Which of 8 crystals of space group Pm-3m has a mean nearest-neighbour distance of 2.117 Å, within 0.040 Å? Candidates are calculated one at a time with PET-OMat-S+D3(BJ) in UPET 0.3.1. The table gives the known mean atomic mass for every candidate.

| candidate | mean atomic mass (u) |
|---|---|
| Sr3SbCl3 | 70.1 |
| NaLi3F4 | 15.0 |
| Sr3PCl3 | 57.2 |
| Mg3ZnO4 | 25.3 |
| Sr4Se3S | 77.4 |
| Sr3AsCl3 | 63.4 |
| Ca3SbN | 51.2 |
| Sr3NCl3 | 54.7 |

Earlier results for crystals of space group Pm-3m show that those with a higher mean atomic mass mostly have a larger mean nearest-neighbour distance. This guides the choice among the candidates. Candidate 1 is Sr3SbCl3. Its mean nearest-neighbour distance is 3.122 Å. The result is above the target. A lower mean atomic mass is chosen next: NaLi3F4, with 15.0 u, which gives 2.108 Å. This value is within the tolerance. The search ends with this crystal, after two runs.